Selection of a crystal from crystals that contain sodium by its band gap

Target: a band gap of 0.849 eV, within 0.100 eV. Candidates: 8 crystals that contain sodium. Each is calculated in turn with PBEsol+D3(BJ) in GPAW 26.7.0. Before these calculations, all structures were relaxed with PBEsol.

The candidates and their known mean atomic masses are as follows.

```json
[
  {"candidate": "NaLiCu2O2 (Immm)", "mean atomic mass (u)": 32},
  {"candidate": "NaSb2 (cubic Laves)", "mean atomic mass (u)": 89},
  {"candidate": "Na2ZnS2 (Ibam)", "mean atomic mass (u)": 35},
  {"candidate": "NaLaMg4Bi4 (P2/m)", "mean atomic mass (u)": 110},
  {"candidate": "Na4H3F (P4/mmm)", "mean atomic mass (u)": 14},
  {"candidate": "NaHS (Pmc2_1)", "mean atomic mass (u)": 19},
  {"candidate": "NaTlO (P6_3mc)", "mean atomic mass (u)": 81},
  {"candidate": "NaLiIn4Ag2S8 (C2)", "mean atomic mass (u)": 60}
]
```

For crystals that contain sodium, earlier results link the mean atomic mass to the band gap. A higher mean atomic mass mostly means a smaller band gap. Candidates are chosen accordingly. NaHS is calculated first. It gives 3.021 eV. Too high. The next pick is NaTlO, whose mean atomic mass is higher, at 81 u. It gives 0.839 eV. This crystal matches the target of 0.849 eV. The search is complete after two runs.